Here I looked for the share of Na replaced by Li that gives Na3Sb (P6_3/mmc) an effective hole mass of 0.41 mₑ, allowing a deviation of 0.01 mₑ. All runs used LDA in SIESTA 5.4.2. One thing to be aware of is that the setting cannot be varied freely. Runs are possible at 0, 33.3, 66.7, 83.3 and 100 % and at no other values.

Starting at 100 %, the value is 0.47 mₑ.

Starting at an extreme setting has a useful consequence here: the value was too high, so every remaining candidate lies on the same side. The next run used 66.7 % and returned 0.41 mₑ.

Since this is within the tolerance, the search is finished, with two runs in total.